Searching films that contain silicon for a target net spin moment per atom

Can one of 13 films that contain silicon reach a net spin moment per atom of 1.4 μB? A match within 0.1 μB counts. We test candidates one after another with r2SCAN, run in VASP. A separate method, PBEsol, was used earlier to relax the crystal structures.

Past calculations have worked out the density of states near the Fermi level for each of these crystals. The table below collects them.

| candidate | crystal structure | film | DOS within 0.2 eV of the Fermi level (states/eV per atom) |
|---|---|---|---|
| Co5W4Si6(110) | – | 9 Å, W at the surface | 0.55 |
| CoRuSi2(001) | P2_1 | 9.2 Å | 0.40 |
| MnSi(001) | P2_13 | 6.7 Å | 0.54 |
| Mn2RuSi(110) | F-43m | 4.0 Å | 0.51 |
| CoNiSi2(110) | Pmm2 | 6.5 Å | 0.49 |
| CdCoIrSi(110) | P4mm | 4.0 Å | 0.53 |
| Ti4Co5Si6(110) | – | 9 Å, Ti at the surface | 0.43 |
| FeCo2Si(110) | Heusler | 7.8 Å | 0.44 |
| Fe2Si(11-20) | P-3m1 | 5.8 Å | 0.75 |
| HfCoIrSi2(110) | Cmme | 9.5 Å | 0.45 |
| MnFeSi4(110) | – | 8 Å, Mn at the surface | 0.50 |
| NdAu2Si2(100) | I4/mmm | 4.3 Å | 0.80 |
| VMo2Si5Ge(010) | Cm | 9.0 Å | 0.49 |

Earlier results give a useful hint, at least for films that contain silicon. The densities of states near the Fermi level and net spin moments per atom mostly move together. So a candidate with a higher density of states near the Fermi level likely has a larger net spin moment per atom. We start with Ti4Co5Si6(110). The result is 0.0 μB. To bring the value up, we need a higher density of states near the Fermi level. Fe2Si(11-20) has 0.75 states/eV per atom and gives 1.4 μB. The result is within the tolerance of the target value. This crystal is the answer.